## Finding the pressure that gives YScO3 (R-3c) the wanted lattice parameter a

At which pressure does the lattice parameter a of YScO3 (R-3c) reach 5.5665 Å, within 0.0020 Å? We answer this with PBEsol calculations in Quantum ESPRESSO 7.5. We pick the answer from 0, 1.5, 3, 4.5 and 6 GPa, because those are the only settings we can run.

Our first run uses 3 GPa and returns 5.5868 Å. So far the result is too high. We know that pressure usually shortens the lattice parameters, so the next run uses 6 GPa and gives 5.5653 Å. The result falls within the tolerance, and we stop after two runs.